Using LDA in VASP, we searched for the strain along [1-100] under uniaxial stress that brings the maximum zone-centre phonon frequency without LO shift of BN (wurtzite) to 1128.23 cm⁻¹, with a tolerance of 0.80 cm⁻¹. The set of settings we were able to run comprises -1, 0, +1 and +2 % and nothing else.

Our starting point was 0 %, where the calculation gave 1133.23 cm⁻¹. Since the value was above the target and one run alone gave no indication of direction, we tried -1 % next and obtained 1139.22 cm⁻¹. From a linear estimate based on the last two runs we expected the target at about +0.8 %, so we ran at +1 %, the closest setting available, and obtained 1127.99 cm⁻¹. Since this is within the tolerance, the search was complete.